### The mean nearest-neighbour distance of WMoTe2Se2 (P3m1) as a function of biaxial strain in the (0001) plane

At which biaxial strain in the (0001) plane does the mean nearest-neighbour distance of WMoTe2Se2 (P3m1) reach 2.6744 Å, within 0.0008 Å? Calculations with rVV10 in VASP are used to answer this. Calculations are available at 0, +0.75, +1.5 and +2.25 % and at no other settings.

The search opens with a run at +0.75 %, which gives 2.6686 Å. It is known that stretching a crystal usually moves its atoms apart. Given a value that is too low, the search turns to +2.25 %, where the result is 2.6798 Å. A straight line through the last two runs reaches the target at about +1.53 %. The nearest available setting is +1.5 %, which gives 2.6741 Å. With this result inside the tolerance, the search stops here, having taken three runs.

Each of the runs discussed so far appears in the table that follows, arranged in order of execution.

```
strain (%)  mean nearest-neighbour distance (Å)
0.75                                     2.6686
2.25                                     2.6798
1.5                                      2.6741
```